This experiment searches 14 crystals of four elements for a band gap of 4.093 eV, with a tolerance of 0.200 eV. The band gap of each candidate is obtained separately with HSE06 in VASP. Geometries were taken from a prior relaxation with r2SCAN.

Already available for all candidates is the mean atomic mass, tabulated below.

| candidate | structure | mean atomic mass (u) |
|---|---|---|
| Ga4AsPN2 | I-42m | 51.6 |
| MgHg2Se2S | P3m1 | 102.6 |
| TaNb2VO10 | Amm2 | 41.3 |
| Al2Ga2SbP3 | Amm2 | 51.0 |
| Li2TaNbO6 | R-3 | 38.4 |
| Ca6SiSnO2 | P4/mmm | 41.9 |
| GaIn5Sb3As3 | Cm | 102.8 |
| AlGaFe2Co4 | P4/mmm | 55.5 |
| AlIn3Sb3N | R3m | 93.8 |
| ScGeBiTe4 | I-4m2 | 119.6 |
| Ge2SnTe2Se | P-3m1 | 99.7 |
| ZrHf2TiO8 | C2/m | 52.0 |
| CdCu2SiTe4 | Ama2 | 97.2 |
| AlInSbAs | R3m | 84.6 |

Earlier results for crystals of four elements show that those with a higher mean atomic mass mostly have a smaller band gap. This guides the choice of candidates. The first candidate is Ca6SiSnO2, and its band gap comes out at 0.425 eV. Too low. Moving to a lower mean atomic mass, the search takes Li2TaNbO6, whose mean atomic mass is 38.4 u, and obtains 4.200 eV. The result matches the target of 4.093 eV, so this crystal is the one looked for, found after two runs.